The question here is the strain along [100] under uniaxial stress at which Ge3SnS4 (Pm) attains a volume per atom of 20.573 Å³, within 0.010 Å³, and it is answered by calculations with PBEsol in Quantum ESPRESSO 7.5. Runs could be performed at -1, -0.5, 0, +0.5 and +1 % and at no other settings.

Starting at 0 %, the value obtained is 20.683 Å³. The value so far was too high. Since stretching a crystal usually gives it more volume, the next run moved to -1 %, which gave 20.576 Å³. Since this is within the tolerance of the target value, the search was complete after two runs.